To find a crystal among 9 crystals of space group Fm-3m whose minimum direct gap equals 5.113 eV within 0.100 eV, we calculated the minimum direct gap candidate by candidate using PBE0@PBE in GPAW 26.7.0. The geometries underlying these results were relaxed with r2SCAN in a preceding step. Each candidate's mean atomic mass was known beforehand and is given in the table below.

```
candidate	mean atomic mass (u)
Ba2ZrHfO6	64.04
BaCaZr2O6	45.59
Cs2LiLaI6	117.31
Sr2ZrSnO6	48.12
ZrSnPb2O6	72.03
Sr2HfPbO6	65.69
Rb2HfI6	123.43
Cs2LiLaCl6	62.44
Rb2PtI6	125.27
```

Earlier results for crystals of space group Fm-3m show that those with a higher mean atomic mass mostly have a smaller minimum direct gap, and this trend guided the choice among the candidates.

The search started with Rb2HfI6, whose minimum direct gap comes out as 3.986 eV. This is below the target, so we turned to a crystal with a lower mean atomic mass, namely Cs2LiLaI6 (117.31 u), which gives 5.068 eV. Its value matches the target of 5.113 eV within the tolerance, so this is the crystal that was sought.